Volume per atom among crystals that contain tungsten

Using PBE in VASP, the volume per atom of 15 crystals that contain tungsten is calculated one candidate at a time until one lies within 0.4 Å³ of 23.0 Å³. The table below gives the known mean atomic mass of every candidate.

<table>
<tr><th>candidate</th><th>structure</th><th>mean atomic mass (u)</th></tr>
<tr><td>W4HS8</td><td>P1</td><td>76.4</td></tr>
<tr><td>Li2W</td><td>P-6m2</td><td>65.9</td></tr>
<tr><td>WS</td><td>NiAs type</td><td>108.0</td></tr>
<tr><td>MgW7</td><td>P4/mmm</td><td>163.9</td></tr>
<tr><td>ScWSe2O2</td><td>Cmmm</td><td>69.8</td></tr>
<tr><td>WC</td><td>wurtzite</td><td>97.9</td></tr>
<tr><td>W2Sb</td><td>Pnnm</td><td>163.1</td></tr>
<tr><td>WSe4</td><td>P-43m</td><td>99.9</td></tr>
<tr><td>WBrF3</td><td>cubic perovskite</td><td>64.1</td></tr>
<tr><td>NaW</td><td>P6/mmm</td><td>103.4</td></tr>
<tr><td>W3B</td><td>Cu3Au type</td><td>140.6</td></tr>
<tr><td>SmW2</td><td>fluorite</td><td>172.7</td></tr>
<tr><td>W3Se</td><td>P6_3/mmc</td><td>157.6</td></tr>
<tr><td>ZnWO4</td><td>P2/c</td><td>52.2</td></tr>
<tr><td>WSiSN2</td><td>P4/mmm</td><td>54.4</td></tr>
</table>

Since earlier results for crystals that contain tungsten mostly pair a higher mean atomic mass with a larger volume per atom, the candidates are chosen accordingly. We start with MgW7, which gives 16.4 Å³. This lies below the target. With its higher mean atomic mass of 172.7 u, SmW2 is calculated next and gives 22.7 Å³. This crystal meets the target of 23.0 Å³ within the tolerance, and the search stops.